Sought: a crystal among 11 crystals of three elements whose maximum zone-centre phonon frequency without LO shift is 398.5 cm⁻¹, within 20.0 cm⁻¹. The maximum zone-centre phonon frequency without LO shift is obtained with MACE-MPA-0 in MACE, for one candidate at a time. The mean nearest-neighbour distance of each candidate, known from earlier calculations, is listed in the following table.

```
candidate  structure  mean nearest-neighbour distance (Å)
Si3Sn9O16       C222                                 1.93
Be3CoO4         Amm2                                 1.66
NiPdSi2       P2_1/m                                 2.34
Mg3SeS2        I-4m2                                 2.50
Co3NiCu4      P4/mmm                                 2.49
AlNiCu          I4mm                                 2.49
NiPdSi2       Pmn2_1                                 2.36
Tl3I2Br        P-6m2                                 3.49
Ta2RuN3           P3                                 2.05
Au3PdSn4       P-3m1                                 2.81
Nb2NiSi2        Immm                                 2.42
```

Earlier results for crystals of three elements show that those with a larger mean nearest-neighbour distance mostly have a lower maximum zone-centre phonon frequency without LO shift. This was used to guide the choice of candidates.

The first candidate is Mg3SeS2, and its maximum zone-centre phonon frequency without LO shift comes out as 335.4 cm⁻¹.

With the result too low, NiPdSi2 (Pmn2_1) is taken next, as its mean nearest-neighbour distance of 2.36 Å is smaller. It gives 380.2 cm⁻¹.

The target 398.5 cm⁻¹ is thereby met, so this crystal was taken as the one looked for.